The goal is a minimum direct gap of 2.29 eV for Ba2CuClO2 (R-3m), within 0.01 eV. We vary the biaxial strain in the (0001) plane and calculate with PBEsol in VASP. Calculations are available only at -2, -1, 0, +1 and +2 %.

The search begins at +1 %, with a result of 2.25 eV. This falls short of the target. A single run gives no direction. At −1 %, the result is 2.34 eV. A straight line through the last two points meets the target near +0.1 %. We take 0 %, the nearest setting, which gives 2.29 eV. The result lies within the tolerance. The search ends after three runs.

The table below lists all runs in the order in which they were made.

| strain (%) | minimum direct gap (eV) |
|---|---|
| 1 | 2.25 |
| −1 | 2.34 |
| 0 | 2.29 |